**Mean nearest-neighbour distance of Cd4SeS3 (R3m) as a function of biaxial strain in the (0001) plane**

The question here is at which biaxial strain in the (0001) plane the mean nearest-neighbour distance of Cd4SeS3 (R3m) reaches 2.5865 Å, within 0.0008 Å. We answer it with calculations using PBE in VASP. Results can be looked up for the settings -1, 0, +1 and +2 %, but not for any intermediate setting.

We start at 0 %, which gives 2.5805 Å. The value so far is too low. Since stretching a crystal usually moves its atoms apart, the next run moves to +2 %, which gives 2.5910 Å. A linear estimate from the last two runs puts the target near +1.1 %. We use the closest available setting, +1 %, and get 2.5860 Å. The result lies within the tolerance, and no further runs are needed.